Among 9 crystals of space group R3m, I searched for one with a band gap of 4.182 eV, to within 0.100 eV, calculating candidates one by one with PBEsol+D3(BJ) in SIESTA.

I list the mean nearest-neighbour distance of each candidate here, as known from earlier calculations.

```
candidate    mean nearest-neighbour distance (Å)
Mg3BeHg3Te7                               2.7058
AlCdAsSe                                  2.4699
Mg3BeHg3Se7                               2.5088
Al2O3                                     1.8595
Zn7Se3S4                                  2.3243
Ga5As2P3                                  2.3665
Ca3AsPO8                                  1.7767
Zn5Se2S3                                  2.3154
Mg3BeHg3S7                                2.3839
```

Among crystals of space group R3m, a larger mean nearest-neighbour distance has mostly gone with a smaller band gap in earlier results, so I let that guide which candidate to try. The first candidate is Zn5Se2S3, and its band gap comes out as 1.822 eV. To bring the value up I go to a smaller mean nearest-neighbour distance: Al2O3 at 1.8595 Å gives 4.204 eV. The result is close enough to 4.182 eV, which makes this the crystal I was after.